The task is to find the pressure at which Y2C (R-3m) has a change in volume per atom of -2.746 %. A deviation of 0.300 % is allowed. Each run is a calculation with PET-OMAD-S, done in UPET. The runs can be done at 1.5, 3, 4.5 and 6 GPa. No other settings are possible.

The first run is at 3 GPa. It gives -5.423 %. The value falls short of the target. A second point is needed to see the trend. At 6 GPa we get -9.606 %.

The last two runs define a straight line. On it, the target lies at roughly 1.1 GPa. The closest setting we can use is 1.5 GPa, which gives -2.893 %. This is within the tolerance, so the search ends.